Among 8 crystals of space group Fm-3m that contain oxygen, which one reaches a density of 9.19 g/cm³, within 0.10 g/cm³? Calculations with LDA in VASP go through them one at a time.

The mean atomic mass of each candidate is already known and is listed below.

```
candidate  mean atomic mass (u)
Sr2LaZrO6                 50.14
Ba2ZrTaO6                 64.28
Ba2HfTaO6                 73.01
Sr2ZnMoO6                 43.26
MgWPb2O6                  71.85
SrHf2PbO6                 74.78
BaCaSn2O6                 51.08
Ba2TiTaO6                 59.95
```

The choice is guided by a trend seen earlier for crystals of space group Fm-3m that contain oxygen: those with a higher mean atomic mass tend to have a higher density.

The search opens with Sr2LaZrO6, and the result is 5.28 g/cm³. The result is below the target. Moving to a higher mean atomic mass, we try SrHf2PbO6 (74.78 u), which gives 9.20 g/cm³. This crystal meets the target, so the search is done.